### Determination of the biaxial strain in the (001) plane that yields a prescribed volume per atom in PrCdAu2 (Heusler)

The aim is a volume per atom of 21.285 Å³ for PrCdAu2 (Heusler), with a tolerance of 0.020 Å³. The required biaxial strain in the (001) plane is located by a series of PBEsol calculations in VASP. The settings considered here are restricted to 0, +0.75, +1.5 and +2.25 %.

A first calculation at +0.75 % gives 21.389 Å³. It is known that stretching a crystal usually gives it more volume. With the current value too high, the calculation was therefore repeated at 0 %, which yielded 21.282 Å³. The result is therefore sufficiently close to the target of 21.285 Å³, and no further runs were needed.